What strain along [001] under uniaxial stress gives ZrTaSi4 (F222) the wanted density

I search for the strain along [001] under uniaxial stress that gives ZrTaSi4 (F222) a density of 6.873 g/cm³ (tolerance 0.007 g/cm³), calculating with PET-MAD-S 1.6 in UPET. I can only run the calculations at 0, +1, +2 and +3 %.

I start at 0 %, which gives 6.957 g/cm³.
The value so far is too high. Since stretching a crystal usually lowers its density, I moved to +2 %, which gives 6.887 g/cm³.
The step went the right way but fell short. At +3 %, further on, I get 6.852 g/cm³.
Search finished with no setting inside the tolerance. +2 % and +3 % sit next to each other and their results enclose 6.873 g/cm³. The better of the two is +2 %, giving 6.887 g/cm³. A straight line through both results crosses 6.873 g/cm³ at about +2.4 %.